This search covers 10 crystals of three elements. The target is a band gap of 3.859 eV, within 0.100 eV. We run HSE03 in VASP 6.6.1 for one candidate at a time. The structures used here come from an earlier relaxation with PBEsol, which is another method.

Below is the mean atomic mass of each candidate. These values are already known.

| candidate | structure | mean atomic mass (u) |
|---|---|---|
| Mg2AsI | R3m | 62.61 |
| Na6CdBr8 | Fm-3m | 59.31 |
| GaCuO2 | R-3m | 41.32 |
| Sr3PCl3 | Pm-3m | 57.17 |
| ZnCdP4 | F222 | 50.28 |
| CsCu2Cl3 | Cmcm | 61.06 |
| SrMgF4 | P4/mmm | 31.32 |
| In4PbI6 | Pbam | 129.81 |
| GeSnO4 | P2_1/m | 42.56 |
| GaAlAs2 | I-42d | 61.64 |

This rule holds for crystals of three elements in earlier results: if the mean atomic mass is higher, the band gap is mostly smaller. It guides the search.

We start with SrMgF4. Its band gap comes out as 7.679 eV. This is too high. So we pick a crystal with a higher mean atomic mass: Mg2AsI, with 62.61 u. It gives 1.291 eV. A straight line through the last two results puts the target at a mean atomic mass of about 50.03 u. Of the crystals left, ZnCdP4 comes nearest, with 50.28 u. It gives 1.520 eV. This falls short. We try GaCuO2, with a lower mean atomic mass of 41.32 u. It gives 2.168 eV. After four runs, no crystal was found. The results point to a mean atomic mass from 31.32 u to 41.32 u. None of the remaining candidates falls in this window. GaCuO2 came closest, at 2.168 eV.